At which share of S replaced by Se does the band gap of WMoTe2S2 (single layer) come to 1.025 eV, within 0.010 eV? This is determined with PBEsol in GPAW 26.7.0. Relaxation of the structures had been carried out beforehand with r2SCAN. No settings other than 0, 25, 50, 75 and 100 % were considered in the runs.

At 25 %, the first run yields 1.107 eV. The value is too high. Since one run does not show which way to go, a second run is made at 0 %, giving 1.024 eV. The target of 1.025 eV is met within the tolerance, and the search is stopped. An interpolation between the runs gives about 0.3 % as the setting for exactly 1.025 eV.